The aim is to find the strain along [010] under uniaxial stress at which the mean nearest-neighbour distance of SnPb4TeS4 (R3m) reaches 2.896 Å, to within 0.001 Å. The mean nearest-neighbour distance is calculated with LDA in CP2K. Calculations are available only at the following settings: 0, +1.5, +3 and +4.5 %.

The first run, at 0 %, gives 2.901 Å.

The first run was made at a setting at one end of the range, and its value was too high, so only settings on one side remain. The next run therefore uses +1.5 %, which gives 2.896 Å.

As this falls within the tolerance, the search is complete.